# Finding a crystal with the required volume per atom among crystals that contain aluminium

Task: among 10 crystals that contain aluminium, identify one whose volume per atom is 20.01 Å³ to within 0.40 Å³. The volume per atom is obtained with rev-vdW-DF2 calculations in VASP, one crystal at a time.

The candidates are listed below with their mean atomic mass, which is known beforehand.

| candidate | structure | mean atomic mass (u) |
|---|---|---|
| Al4Se3 | R-3m | 49 |
| Al2B4Sb3N3 | P3m1 | 42 |
| AlB3As2N2 | Pmm2 | 30 |
| AlBP2 | P-6m2 | 25 |
| AlAsPN | P3m1 | 37 |
| AlCuSe2 | Amm2 | 62 |
| AlFeAs2O6 | Pmm2 | 33 |
| AlB3PN3 | Imm2 | 17 |
| AlP2N3 | C2/m | 22 |
| Sc2Al | P6_3/mmc | 39 |

Earlier results suggest that, for crystals that contain aluminium, a higher mean atomic mass usually comes with a larger volume per atom, so we choose accordingly.

The calculation for AlB3PN3, taken first, gives 11.37 Å³. Too low, so Al2B4Sb3N3 is tried next, with its higher mean atomic mass of 42 u. Result: 13.78 Å³. Since the value falls short of the target, we choose a higher mean atomic mass: AlCuSe2 (62 u), which gives 20.38 Å³. That is close enough to the target, so this crystal is the answer.